### The band gap of GeC (zinc blende) as a function of strain along [111] under uniaxial stress

In this example, runs with PBE in the unnamed plane-wave code are made at different settings of strain along [111] under uniaxial stress until the band gap of GeC (zinc blende) lies within 0.006 eV of 1.573 eV. Only the settings 0, +1.2, +2.4 and +3.6 % can be computed.

A first calculation at 0 % gives 1.651 eV.

An extreme setting was used first, and the value it produced is above the target. Because no setting lies further out, the search proceeds inward to +1.2 %, which gives 1.618 eV.

A linear estimate gives about +2.8 %. The next run uses the nearest available setting, +2.4 %, and yields 1.577 eV.

This is within the tolerance, so the search ends.